I looked for one of 9 crystals that contain zirconium with a longitudinal speed of sound of 9.668 km/s within 0.200 km/s, calculating the candidates one by one with PBEsol in Quantum ESPRESSO 7.5.

The mean atomic mass of each candidate, which was already available, is shown in the table that follows.

```
candidate     structure  mean atomic mass (u)
Zr2AlB6            R-3m                 30.48
ScZrRu2          P4/mmm                 84.58
Zr3InN4           Pm-3m                 55.57
ZrOs2          P6_3/mmc                157.23
ZrPtSi     half-Heusler                104.80
ZrSe            WC type                 85.10
ZrSO              P2_13                 46.43
Zr2NbB6            R-3m                 37.80
ZrTi3N4           Pm-3m                 36.36
```

Among crystals that contain zirconium, a higher mean atomic mass usually goes with a lower longitudinal speed of sound, at least in earlier results. That steered which candidates I picked.

1. For ZrSe, the first candidate, the longitudinal speed of sound came out as 5.726 km/s.
2. Being below the target, this pointed towards a lower mean atomic mass, so I took Zr2AlB6 next, with a mean atomic mass of 30.48 u, and got 9.625 km/s.

This crystal fits the target, so no further candidates needed checking.